The goal is a lattice parameter a of 4.8000 Å for V3Sn (Pm-3n), within 0.0030 Å. The setting varied is the share of Sn replaced by Al. Calculations use HISS in the unnamed code. Calculations are restricted to the settings 0, 25, 50 and 75 %.

The starting setting is 75 %. The calculated value there is 4.7943 Å.

With 25 %, the second run gives 4.8628 Å. It is chosen because the first run, made at the end of the range, gave a value that is too low. Only one side of the range was left to search.

The results at 25 % and 75 % bracket the target. The next run therefore uses 50 %, which lies between them. It gives 4.8092 Å.

The results for the neighbouring settings 50 % and 75 % enclose the target of 4.8000 Å. Both lie outside the tolerance. The workflow reports 75 % as the closest, with 4.7943 Å. A straight line through the two results crosses the target at about 65 %.